Among 11 crystals of space group R-3m, we looked for one with a basal-plane phonon-limited resistivity at 300 K of 10.52 μΩ cm, allowing 1.00 μΩ cm, and evaluated the candidates one by one with r2SCAN in the unnamed plane-wave code. Earlier calculations give the Fermi velocity of each candidate, listed below.

| candidate | mean Fermi velocity (×10⁵ m/s) |
|---|---|
| LuZrN2 | 8.360 |
| Sc2GeS | 5.159 |
| TaNbC2 | 7.680 |
| InCd2N | 5.368 |
| Hf2CN | 9.379 |
| ZrHfN2 | 8.560 |
| ZrNbC2 | 6.585 |
| V2AlC | 2.489 |
| ScHfN2 | 8.804 |
| PdIrO2 | 4.194 |
| YZrN2 | 8.392 |

The choice is guided by earlier results for crystals of space group R-3m, in which a higher Fermi velocity mostly came with a lower basal-plane phonon-limited resistivity at 300 K.

1. We started with YZrN2, which gives 14.41 μΩ cm.
2. The result exceeds the target, so the next choice was Hf2CN, with its higher Fermi velocity of 9.379 ×10⁵ m/s. It gives 10.73 μΩ cm.

Hf2CN meets the target with 10.73 μΩ cm, after two runs in total.